For ScAl5N6 (R3), we search for the biaxial strain in the (11-20) plane at which the minimum direct gap equals 4.04 eV within 0.01 eV. All runs use LDA in VASP 6.6.1. Runs are possible at 0, +1, +2 and +3 %, and at no other setting.

We begin with 0 %. The result is 4.11 eV. The run at the extreme setting returns a value above the target. This leaves settings on one side only, and the next candidate there is +1 %. It yields 4.09 eV. A linear estimate puts the target at about +3.5 %. The closest available setting is +3 %, which yields 4.00 eV. The last two runs, joined by a straight line, reach the target near +2.1 %. The run at +2 %, the nearest setting, returns 4.05 eV. This matches the target 4.04 eV within the tolerance, so no further run is needed. The search uses four runs.